Problem: 12 films with (110) faces are candidates for a minimum direct gap of 1.183 eV, within 0.070 eV. We calculate them one by one with r2SCAN in the unnamed code. Below, mean nearest-neighbour distance for each candidate, taken from earlier calculations.

| candidate | crystal structure | film | mean nearest-neighbour distance (Å) |
|---|---|---|---|
| ZrO2(110) | P2_1/c | 10.9 Å | 2.044 |
| In2SbAs(110) | I-42d | 8.9 Å | 2.681 |
| AgCl(110) | rock salt | 15.4 Å | 2.710 |
| GaAlN2(110) | – | 8 Å, Al at the surface | 2.039 |
| TlBi(110) | zinc blende | 4.8 Å | 2.958 |
| SnSeS(110) | Imma | 8.0 Å | 2.561 |
| BAs(110) | zinc blende | 11.9 Å | 2.043 |
| ThPdSn(110) | half-Heusler | 9.5 Å | 2.806 |
| Ba3ZnN2O(110) | P4/mmm | 14.4 Å | 2.269 |
| In2PN(110) | – | 8 Å, N at the surface | 2.265 |
| YScInN3(110) | I4mm | 7.0 Å | 2.248 |
| GaN(110) | zinc blende | 11.1 Å | 1.911 |

Earlier results for films with (110) faces show that a larger mean nearest-neighbour distance mostly goes with a smaller minimum direct gap. This guides the choice.

The first candidate is Ba3ZnN2O(110), with a minimum direct gap of 0.616 eV. This is too low, so a crystal with a smaller mean nearest-neighbour distance comes next: ZrO2(110), with a mean nearest-neighbour distance of 2.044 Å. It gives 4.247 eV. A linear estimate places the target at about 2.234 Å in mean nearest-neighbour distance. Of the remaining crystals, YScInN3(110) (2.248 Å) is nearest. Result: 1.183 eV. This crystal meets the tolerance and ends the search.